We look for the biaxial strain in the (001) plane that brings the density of Nb (bcc) to 8.397 g/cm³, within 0.010 g/cm³, using PBE calculations in ABINIT. The accessible settings are limited to -1, 0, +1 and +2 %.

First run: +2 %, giving 8.360 g/cm³. So far the value is too low, and stretching a crystal usually lowers its density. Hence the next run uses 0 %. Result: 8.496 g/cm³. A straight line through the last two runs reaches the target at about +1.5 %. The nearest available setting is +1 %, which gives 8.422 g/cm³. No setting meets the target. +1 % and +2 % are neighbours whose results bracket 8.397 g/cm³, but neither lies within the tolerance. The closer is +1 %, with 8.422 g/cm³. A straight line between the two reaches 8.397 g/cm³ at about +1.4 %.

All runs described above, in the order they were made:

```
strain (%)  density (g/cm³)
2                     8.360
0                     8.496
1                     8.422
```